Which biaxial strain in the (0001) plane brings the density of TaW2N3 (P-6m2) to 16.12 g/cm³, within 0.04 g/cm³? Calculations with LDA, done in VASP 6.6.1, settle this. Only the settings -2, -1, 0, +1 and +2 % can be computed.

The first run, at −2 %, gives 16.56 g/cm³. Result so far: too high. From physics, stretching a crystal usually lowers its density. The search therefore continues with 0 %, which gives 16.11 g/cm³. This matches 16.12 g/cm³ within the tolerance. The search stops after two runs.